For SiSe2 (Ibam), the question is which biaxial strain in the (100) plane gives a mean nearest-neighbour distance of 2.2952 Å within 0.0009 Å. Each run is an r2SCAN+D3(BJ) calculation in GPAW. The answer is limited to the computed settings, which are -1.5, 0, +1.5 and +3 %.

Starting at 0 %, the run gives 2.2833 Å. The value so far is too low. Since stretching a crystal usually moves its atoms apart, the next run uses +3 %, which gives 2.2958 Å. The result meets the target of 2.2952 Å within the tolerance. The search is complete.